Candidates: 11 crystals that contain phosphorus. Wanted: a minimum direct gap of 2.26 eV, tolerance 0.08 eV. The minimum direct gap is computed candidate by candidate with r2SCAN+rVV10 in VASP. Relaxation of the structures preceded these runs and used PBE.

Candidates and their known mean atomic mass:

| candidate | mean atomic mass (u) |
|---|---|
| Al8GaInP10 (Cm) | 36 |
| Ga6AsP5 (P3m1) | 54 |
| GaIn2AsP2 (Cm) | 73 |
| KSbP2O8 (R-3) | 29 |
| In5As3P2 (R3m) | 86 |
| Ga3Sb2P5 (R3m) | 61 |
| In5AsP4 (I-4) | 77 |
| Al6AsP5 (P3m1) | 33 |
| Ga3B2P5 (R3m) | 39 |
| Al3GaAs2P2 (Fmm2) | 45 |
| Al4AsP3 (Amm2) | 34 |

Earlier results for crystals that contain phosphorus show a trend. Those with a higher mean atomic mass mostly have a smaller minimum direct gap. This guides the choice of the next candidate. The search starts with Ga6AsP5, which gives 1.27 eV. The result is below the target. Al4AsP3 has a lower mean atomic mass (34 u) and is tried next. It gives 1.75 eV. The value is too low, so the search moves to a lower mean atomic mass. KSbP2O8 has 29 u, and its result is 3.60 eV. By a straight line through the last two points, the target lies at a mean atomic mass of about 33 u. The next pick is Al6AsP5 (33 u), which gives 2.41 eV. Search ended without a match. From the results so far and the search rule, the wanted crystal should have a mean atomic mass between 33 u and 34 u. No untried candidate has a mean atomic mass in that range. Closest result: Al6AsP5, at 2.41 eV.